I look among 13 crystals of space group P4/mmm for one with an elastic constant C33 of 219.7 GPa, within 10.0 GPa. Each candidate is calculated separately with PBEsol in GPAW. Earlier calculations give the volume per atom for each candidate, as listed here.

```
candidate  volume per atom (Å³)
Nb2RuMo                   15.84
CsGeI2Cl                  36.28
TaCo2Cu                   12.00
Al2CuIr                   13.19
InTlBi2                   29.14
Ga2NiPt                   13.37
TiCu                      13.70
CoNi                      10.46
TiCu2Au                   14.15
ZrHfCN                    12.04
NbCo2Rh                   12.54
CaMgS2                    20.14
Al2NiRu                   12.58
```

In earlier results for crystals of space group P4/mmm, the volume per atom and the elastic constant C33 mostly move in opposite directions: a larger volume per atom usually means a lower elastic constant C33. I let this guide the search.

Starting with Ga2NiPt, I find 203.7 GPa.

I need a higher value, so I go to a crystal with a smaller volume per atom. For Al2NiRu, with 12.58 Å³, I get 334.1 GPa.

This is too high, so I take a crystal with a larger volume per atom next: Al2CuIr, whose volume per atom is 13.19 Å³. It gives 217.3 GPa.

It matches the target of 219.7 GPa within the tolerance, so this is the crystal I was looking for.